We have 12 crystals of four elements. We want one with a minimum direct gap of 0.452 eV, give or take 0.100 eV. Each candidate is calculated separately with rSCAN in VASP. The crystal structures were relaxed before these calculations. This was done with another method, r2SCAN. We already know the mean atomic mass of each candidate. They are shown in the table below.

```
candidate,mean atomic mass (u)
Ga3SbAsP (Imm2),73
Ga2In2AsP3 (R3m),67
ZrSnPb2O6 (P4/mmm),72
Ba2ScNbO6 (P4/mmm),51
HfSi2CO8 (P3),31
MgIn2GeO6 (P-6m2),42
Mg3Zn2Cd3S8 (Pm),50
SrCaTi2O6 (P4/mmm),32
K6ZnCdH10 (I-42m),23
BaZrAl2O6 (P4/mmm),38
YSc4GaN6 (Cm),35
AlGaIn4As6 (Cm),84
```

The mean atomic mass is a good guide here. For crystals of four elements, earlier results show that a higher mean atomic mass mostly means a smaller minimum direct gap. We choose candidates with this in mind. The search starts at K6ZnCdH10. There the minimum direct gap is 4.052 eV. The value lies above the target. The next candidate should have a higher mean atomic mass. Ga2In2AsP3 has 67 u, and it gives 0.617 eV. By a straight line through the last two points, the target lies near 69 u in mean atomic mass. ZrSnPb2O6 (72 u) is nearest and gives 2.929 eV. Here the rule of thumb fails. ZrSnPb2O6 moved us away from the target. The mean atomic mass does not explain everything. We continue. Since the result is too high, I chose a crystal with a higher mean atomic mass next, namely AlGaIn4As6 (84 u), and it gives 0.419 eV. So this crystal matches the target of 0.452 eV. We can stop the search now.